To find the biaxial strain in the (0001) plane at which Bi2Sb2Te3Se3 (R3m) has a density of 7.183 g/cm³ (within 0.010 g/cm³), I did a series of PBE+D3(BJ) runs with VASP 6.6.1. I should mention that I'm limited to -1, 0, +1 and +2 %, and runs at any other setting aren't possible.

To begin with I did a run at 0 % and got 7.147 g/cm³.

So far the value had come out too low. As stretching a crystal usually lowers its density, the sensible next step was -1 %, and that run gave 7.213 g/cm³.

None of the available settings gets within the tolerance. The target of 7.183 g/cm³ sits between the results for -1 % and 0 %, adjacent settings, and the better of them is -1 % with 7.213 g/cm³. A linear interpolation suggests the target would be reached at about -0.5 %.